**Finding the number of layers that gives MgCl2 (CdI2 type) the wanted electron affinity**

At which number of layers does the electron affinity of MgCl2 (CdI2 type) come to 2.252 eV, within 0.010 eV? We answer this with calculations using PBE+D3(BJ) in VASP. Calculations were possible only at 1, 2, 3 and 4 layers.

Starting with 1 layer, we get 2.135 eV.

Our first run used the outermost setting there is, and the value it gave is too low. That leaves just one side to explore, so we move on to 2 layers, which yields 2.256 eV. That is close enough to the target of 2.252 eV, and the search stops after two runs.